The question is which share of Ga replaced by In gives AlGaTe2 (single layer) a lattice parameter a of 4.202 Å, with a tolerance of 0.006 Å. PBE calculations in the unnamed code settle it. The available settings are 0, 33.3, 66.7 and 100 %. No other setting can be run.

A first run at 100 % yields 4.236 Å. The search began at the limit of the available settings, and the result there was too high. With only one direction left open, the next run took 33.3 % and returned 4.163 Å.

A straight line through the last two runs reaches the target at about 69 %. The nearest available setting, 66.7 %, gives 4.202 Å. That result is within the tolerance, and the search stops after three runs.